**Biaxial strain in the (001) plane required for a chosen minimum direct gap in RbKIBr (P4/mmm)**

At what biaxial strain in the (001) plane does the minimum direct gap of RbKIBr (P4/mmm) reach 3.837 eV, within 0.006 eV? We answer this with PBE+D3 calculations in GPAW 26.7.0. The geometries used here come from an earlier relaxation with PBE. The settings open to us are limited to 0, +1.2, +2.4 and +3.6 %.

The run at 0 % comes out at 3.880 eV. Starting from an extreme setting gave a value above the target. That leaves only the settings on one side, and +2.4 % comes next, at 3.792 eV. The last two points, joined by a straight line, meet the target at about +1.2 %. We used +1.2 %, the nearest setting, which gives 3.835 eV. That is within the tolerance of the target, so the search stops here.